This search seeks the strain along [010] under uniaxial stress for which the mean nearest-neighbour distance of Si5GeN8 (Pm) equals 1.7282 Å within 0.0005 Å. All runs are PET-MAD-S 1.6 calculations in UPET. Only the settings -2.4, -1.2, 0, +1.2 and +2.4 % are available for calculation.

Run 1 is at 0 % and gives 1.7367 Å. The search has so far given a value that is too high. We used the fact that stretching a crystal usually moves its atoms apart to choose the next setting. That setting is −1.2 %. The result is 1.7332 Å. A linear estimate gives about −2.9 %. The nearest setting that can be used is −2.4 %. It gives 1.7282 Å. The target is met within the tolerance. The search ends with this run.